## Screening crystals that contain manganese by maximum zone-centre phonon frequency without LO shift

One at a time, 9 crystals that contain manganese are calculated with MACE-MPA-0 in MACE until one shows a maximum zone-centre phonon frequency without LO shift of 205 cm⁻¹, within 20 cm⁻¹. The following table gives the known mean atomic mass of each candidate.

| candidate | structure | mean atomic mass (u) |
|---|---|---|
| VMn2Al | Heusler | 47.0 |
| Mn2CuPt | F-43m | 92.1 |
| Mn6Zn2BN | P4/mmm | 48.5 |
| MnGa2Mo | P2_1/m | 72.6 |
| MnFeNi2 | F-43m | 57.0 |
| CaMnS3 | P6_3mc | 38.2 |
| SrCaZrMnO6 | Pmmm | 37.0 |
| Mn2Ni3Pt3 | Pmmm | 108.9 |
| CaEuMn4P4 | P2/m | 53.6 |

Earlier results for crystals that contain manganese show that those with a higher mean atomic mass mostly have a lower maximum zone-centre phonon frequency without LO shift, which guides the choice among these candidates.

1. The first candidate is VMn2Al, and its maximum zone-centre phonon frequency without LO shift comes out as 337 cm⁻¹.
2. Next, because the value is too high, comes MnFeNi2, whose mean atomic mass of 57.0 u is higher. Its result is 223 cm⁻¹.

The crystal thus meets the target within the tolerance, and the search ended.